This section determines, by LDA calculations in VASP 6.6.1, the strain along [100] under uniaxial stress that brings the minimum direct gap of Ta2O5 (C2/c) to 3.120 eV within 0.010 eV. All calculations use structures previously relaxed with HSE06. Runs can be performed at 0, +0.75, +1.5 and +2.25 %, and at no other setting.

At 0 % the calculation yields 3.245 eV. With +0.75 %, the next run gives 3.197 eV. This setting was chosen because the first run, made at the outermost available setting, gave a value above the target, which leaves settings on one side only.

The linear estimate based on the last two runs is +1.95 %. At +2.25 %, the nearest setting available, the result is 3.092 eV. A straight line through the two most recent runs puts the target at roughly +1.85 %. The next run uses +1.5 %, the closest possible setting, and yields 3.143 eV. The search ends without a setting within the tolerance. The neighbouring settings +1.5 % and +2.25 % give results on either side of 3.120 eV. The nearest result is that of +1.5 %, 3.143 eV. A straight line between the two results gives the target at approximately +1.84 %.

Every run from the preceding description appears in the table below, in sequence.

| strain (%) | minimum direct gap (eV) |
|---|---|
| 0 | 3.245 |
| 0.75 | 3.197 |
| 2.25 | 3.092 |
| 1.5 | 3.143 |